## Selection of a crystal from crystals of space group Pm by its bulk modulus

Among 12 crystals of space group Pm, a crystal with a bulk modulus of 77.9 GPa, within 7.0 GPa, is sought. Calculations with MACE-MPA-0 in MACE are carried out for one candidate after another.

The volume per atom of each candidate, known from earlier calculations, is listed in the following table.

```
candidate    volume per atom (Å³)
AlCu3Ag3Sn                  16.02
NiPt3Si4                    14.49
K2Y2S3O                     24.32
Co3Pd3Si2Ge                 13.12
AlSb3As2P2                  24.53
Zn2BeHgTe4                  29.59
W2Mo2Si5Ge3                 14.21
Mg8TeSeS6                   25.04
PtIrSi                      14.41
Pd2Pt2SiGe3                 16.20
Ag2PdSn                     18.36
ScZrAg3Hg3                  20.43
```

For crystals of space group Pm, earlier results indicate that the bulk modulus mostly falls as the volume per atom rises. Candidates were therefore chosen on this basis. The search begins with AlCu3Ag3Sn, which gives 89.8 GPa. A crystal with a larger volume per atom is required, as the last value is too high. Pd2Pt2SiGe3, whose volume per atom is 16.20 Å³, yields 136.8 GPa. The result for Pd2Pt2SiGe3 has moved away from the target, against the rule of thumb, so the volume per atom is not all that counts. The search is continued. With the result too high, ScZrAg3Hg3 is taken next, as its volume per atom of 20.43 Å³ is larger. It gives 68.5 GPa. A straight line through the last two results puts the target at a volume per atom of about 19.85 Å³. Of the remaining candidates, Ag2PdSn comes closest with 18.36 Å³, and it gives 78.3 GPa. The target 77.9 GPa is thereby met, so this crystal was taken as the one looked for.